Problem: at which strain along [100] under uniaxial stress does the mean nearest-neighbour distance of Cs3BrCl2 (Immm) reach 3.4713 Å, to within 0.0007 Å? We answer this with vdW-DF-cx calculations in SIESTA. Keep in mind that calculations are available only at -3.6, -2.4, -1.2 and 0 %, so the answer has to be one of these settings.

The calculation at 0 % comes out at 3.4763 Å. So far the result is too high. Recall that stretching a crystal usually moves its atoms apart. Following that, we try -2.4 % next and obtain 3.4669 Å.

A straight line through the last two runs reaches the target at about -1.3 %. The nearest available setting is -1.2 %, which gives 3.4713 Å. That is close enough to the target of 3.4713 Å, and the search ends after three runs.